We asked at which strain along [001] under uniaxial stress the volume per atom of TiNi4SiO8 (F-43m) reaches 10.045 Å³, to within 0.005 Å³, and answered this with rigid-ion Morse calculations in LAMMPS. Only the settings -0.8, 0, +0.8 and +1.6 % are accessible in these calculations.

We started at 0 %, which gives 10.056 Å³.

Our value is too high. We know that stretching a crystal usually gives it more volume, so the next setting to try is -0.8 %, and it yields 10.030 Å³. None of the settings reaches the target of 10.045 Å³ within the tolerance. It lies between the results for the neighbours -0.8 % and 0 %. Of these, 0 % is closer, giving 10.056 Å³, and a straight line between the two results reaches the target at about -0.34 %.